For SiC (wurtzite), I searched for the strain along [11-20] under uniaxial stress that sets its volume per atom to 10.32 Å³, within 0.01 Å³, using PBEsol in VASP 6.6.1. The settings available to me were limited to -1.5, -1, -0.5 and 0 %.

At -1 %, the result is 10.28 Å³. So far the value was too low. It is well established that stretching a crystal usually gives it more volume, so the next setting to try was -0.5 %, and it gave 10.32 Å³. Since this is within the tolerance, there was no need for another run.